### Which of the crystals that contain cadmium has the wanted longitudinal speed of sound

The task is to find, among 10 crystals that contain cadmium, one with a longitudinal speed of sound of 3.11 km/s, to within 0.10 km/s. Each candidate is calculated separately with PET-OMat-S in UPET. Previous calculations provide the mean nearest-neighbour distance of each candidate. They are listed in the table below.

```
candidate          mean nearest-neighbour distance (Å)
Cd4Te2SeS (Cm)                                    2.70
Cd6TeSe5 (P3m1)                                   2.70
HgCdTe2 (R3m)                                     2.88
CdAg2SiTe4 (Aem2)                                 2.67
MgCdF4 (Cmmm)                                     2.07
Cd7Pb (P4/mmm)                                    3.19
Ti3CdN (Pm-3m)                                    2.27
CdCuAgSnSe4 (I-4)                                 2.52
MnCd3Te4 (P-43m)                                  2.79
CrCdSe2 (R3m)                                     2.56
```

For crystals that contain cadmium, previous results suggest a simple guide: where the mean nearest-neighbour distance is larger, the longitudinal speed of sound is mostly lower. The candidates are picked with this in mind.

First calculated is MgCdF4, and the result is 5.38 km/s. Since the result lies above the target, we turn to a crystal with a larger mean nearest-neighbour distance. This is CdAg2SiTe4, at 2.67 Å, and it gives 3.04 km/s. This crystal is the one that was looked for, so the search ends here.